Which of 14 crystals of space group Cm that contain phosphorus has a density of 10.81 g/cm³, within 0.20 g/cm³? We calculate the density with PBEsol in VASP, one candidate at a time. Our starting point is the mean atomic mass of each candidate, listed below.

```
candidate      mean atomic mass (u)
AlGaIn4As3P3                   72.8
Al2In4Sb3P3                    81.0
Al2Ga2As3P                     56.1
AlGa3AsP3                      50.5
Ta3NbAs2P2                    105.9
CsPTeH2O3                      42.7
Al2GaAsP2                      43.4
Al5GaSb2P4                     47.7
Ta2Nb2SbAs4P3                  88.5
Al2Ga2PN3                      33.3
Al3Ga3AsP5                     43.3
Al7As3P4                       38.4
In2B5Sb5P2                     68.2
Ga5AsP4                        54.7
```

For crystals of space group Cm that contain phosphorus, earlier results link a higher mean atomic mass to a higher density in most cases. We let this steer the search.

We start with AlGaIn4As3P3, whose density comes out at 4.85 g/cm³. The result falls short, so we pick Ta3NbAs2P2, whose mean atomic mass is higher at 105.9 u. We obtain 10.81 g/cm³. So this is the crystal we want. The search takes two runs in total.